The goal is to find the thickness of a film with (110) faces at which the work function for VN (zinc blende) comes to 4.498 eV, within 0.010 eV. I ran PBEsol calculations in Quantum ESPRESSO at several settings. The atomic positions and cells were relaxed with LDA first, and the calculations here were run on those structures. Runs are limited to 4.6, 7.7, 10.8 and 13.8 Å, and no other settings are available.

The first setting tried is 4.6 Å, which gives 4.329 eV. That first value was too low, and because it came from the setting at the edge of the range, there's just one direction left to try. 7.7 Å came next and gave 4.495 eV. That sits within the tolerance of the target, so no further runs are needed. Total: two runs.